## Reaching a target lattice parameter a in CdCN2 (R-3m) by adjusting the share of Cd replaced by Ga

At what share of Cd replaced by Ga does the lattice parameter a of CdCN2 (R-3m) come to 3.5277 Å, within 0.0030 Å? Calculations with PBEsol in the unnamed code answer this. The available settings are limited to 0, 6.25, 12.5 and 25 %.

At 6.25 %, the first calculation yields 3.5076 Å. That is too low, and a single run doesn't tell us which way to go, so a second run is made at 25 %. It gives 3.4624 Å. The last step went the wrong way, so we try 0 %, on the other side. It gives 3.5266 Å. The result falls within the tolerance, so the search is finished after three runs.